Target: a band gap of 3.20 eV for Sr2MgWO6 (I4/m), give or take 0.01 eV. The setting to find is the biaxial strain in the (001) plane. Calculations are done with PBE in CP2K 2026.2. The available settings are -3.6, -2.4, -1.2 and 0 %. There are no runs at any other setting.

Starting point: −3.6 %, which gives 3.24 eV. Too high at an extreme setting means the search can only move one way. The next run uses −2.4 % and returns 3.20 eV. That meets the target of 3.20 eV within the tolerance, which ends the search.